# Drude plasma energy across crystals that contain zinc

Among 12 crystals that contain zinc, I searched for one with a Drude plasma energy of 2.35 eV, within 0.30 eV. The calculations used PBEsol in the unnamed code, one candidate per run.

Earlier calculations give the volume per atom of each candidate. Here they are:

```
candidate,structure,volume per atom (Å³)
Zn3Ga2,R-3m,16.4
ZnNiSb,half-Heusler,16.7
Li2ZnAl,F-43m,14.5
BaZn3Ga,I4mm,21.1
LaZnAl,P-6m2,22.9
ZnCu,NiAs type,12.4
La2ZnSi,Amm2,25.3
Y3Zn2Ag,P4/mmm,22.1
SrZnSi,P6_3/mmc,23.1
Zn2CdCu,P4/mmm,14.7
ScZn,Fd-3m,17.9
ZnAu,CsCl type,15.3
```

Earlier results for crystals that contain zinc show that those with a larger volume per atom mostly have a lower Drude plasma energy. I used that to choose among the candidates.

1. The search began with BaZn3Ga. That gives 4.89 eV.
2. The result is above the target. I moved to a crystal with a larger volume per atom, La2ZnSi with 25.3 Å³. It comes out at 2.40 eV.

That matches the target of 2.35 eV. The search ends with this crystal, after two runs.